The strain normal to the plane of Fe3CoNi4Pd4 (Pmm2) as a function of biaxial strain in the (001) plane

We seek the biaxial strain in the (001) plane that brings the strain normal to the plane of Fe3CoNi4Pd4 (Pmm2) to -0.969 %. The tolerance is 0.200 %. Calculations use MACE-MPA-0 in MACE 0.3.16. Calculations are available only at -1.6, -0.8, +0.8 and +1.6 %.

At -1.6 %, the result is 1.677 %. Because a crystal that is stretched in a plane usually gets thinner across it, a result that is too high points to -0.8 %. That setting gives 0.838 %.

A linear estimate from the last two runs gives about +0.92 %. We run at +0.8 %, the closest setting, and obtain -0.840 %. It matches the target of -0.969 % within the tolerance. No further runs are needed.